The question is at which biaxial strain in the (11-20) plane the band gap of Sc2GaInO6 (R3) equals 3.747 eV, to within 0.003 eV. It is answered by PBEsol calculations carried out in the unnamed plane-wave code. Runs are available only at the following settings: -2, -1, 0, +1 and +2 %.

The first run is made at 0 % and gives 3.725 eV. Since the value falls short of the target and a single point gives no slope, a run at +1 % follows. Result: 3.643 eV. Reversing direction, the run at −1 % gives 3.745 eV. This value lies within the tolerance around the target of 3.747 eV, so the search stops here.